### Searching crystals with the rock-salt structure for a wanted band gap

The question is which of 9 crystals with the rock-salt structure has a band gap of 6.272 eV, within 0.200 eV. The band gap is calculated with HSEsol in VASP 6.6.1, one candidate at a time. The crystal structures had been relaxed with PBEsol before these calculations.

The candidates and their known mean atomic masses are as follows.

| candidate | mean atomic mass (u) |
|---|---|
| MnTe | 91.3 |
| CdS | 72.2 |
| NaI | 74.9 |
| NaF | 21.0 |
| LiI | 66.9 |
| SrSe | 83.3 |
| SnSe | 98.8 |
| NaBr | 51.4 |
| NaCl | 29.2 |

For crystals with the rock-salt structure, earlier results show a smaller band gap mostly in those with a higher mean atomic mass. The search follows this.

I started with SrSe. Its band gap comes out as 2.932 eV. That is too low, so the next candidate has a lower mean atomic mass: LiI, at 66.9 u. It gives 5.271 eV. The linear estimate from the last two results is a mean atomic mass of about 59.9 u. The closest remaining candidate is NaBr, at 51.4 u, giving 5.298 eV. The value is too low, so a lower mean atomic mass is needed. NaCl, at 29.2 u, gives 6.399 eV. That meets the target of 6.272 eV, and the search stops after four runs.